Searching crystals of space group I-4m2 that contain arsenic for a target maximum zone-centre phonon frequency without LO shift

Among 12 crystals of space group I-4m2 that contain arsenic, we look for a maximum zone-centre phonon frequency without LO shift of 204 cm⁻¹, give or take 7 cm⁻¹. The candidates are calculated one after another using PET-OMAD-S in UPET.

For every candidate, the mean atomic mass is already known and listed here.

```
candidate     mean atomic mass (u)
Al2InAsP2                     50.9
In2CuAsS2                     72.0
GaSb2AsP2                     75.0
AlGa2As2P                     57.9
In3AsP2                       80.2
Al3AsP2                       36.3
Al2GaAs2P                     50.8
Ga3AsP2                       57.7
In3As2N                       84.7
GaIn4As5                      90.4
Al3Ga2In2As7                  69.6
In3SbAs2                     102.7
```

Earlier results give us a hint for crystals of space group I-4m2 that contain arsenic. Those whose mean atomic mass is higher mostly have a maximum zone-centre phonon frequency without LO shift that is lower, so we pick candidates with that in mind.

Our first calculation is for AlGa2As2P, and it gives a maximum zone-centre phonon frequency without LO shift of 377 cm⁻¹. Since the result is above the target, we pick a crystal with a higher mean atomic mass, namely In3SbAs2 (102.7 u). It gives 202 cm⁻¹. That lies close enough to 204 cm⁻¹, so this is the crystal the search was meant to find.